Here is a search problem. For YSc6InN8 (C2/m), at which pressure does the density come to 5.376 g/cm³ within 0.010 g/cm³? The runs use PBEsol in SIESTA 5.4.2. The available settings are limited to 0, 3, 6, 9 and 12 GPa.

The first run, at 12 GPa, gives 5.420 g/cm³.

With the result too high, we use a piece of physics: pressure raises the density. That puts the next setting at 9 GPa, and the calculation gives 5.353 g/cm³.

Settings 9 GPa and 12 GPa sit next to each other and bracket the target of 5.376 g/cm³, but both results fall outside the tolerance. So there is no setting to report, only the closest one, 9 GPa, which gives 5.353 g/cm³. Interpolating linearly between the two gives an estimate of about 10.0 GPa.